The question is at which strain along [010] under uniaxial stress the band gap of AlInS3 (Cm) reaches 2.26 eV, within 0.01 eV. Calculations with B3LYP in PySCF provide the answer. The underlying structures are those obtained from an earlier relaxation with PBE+D3(BJ). Calculations are available only at -3, -2, -1 and 0 %, so the search is confined to these settings.

Starting at −2 %, the calculation gives 2.15 eV.

To learn how the value responds, a second run at −1 % follows the first, too low, result. It gives 2.26 eV. That result falls within the tolerance, which brought the search to an end.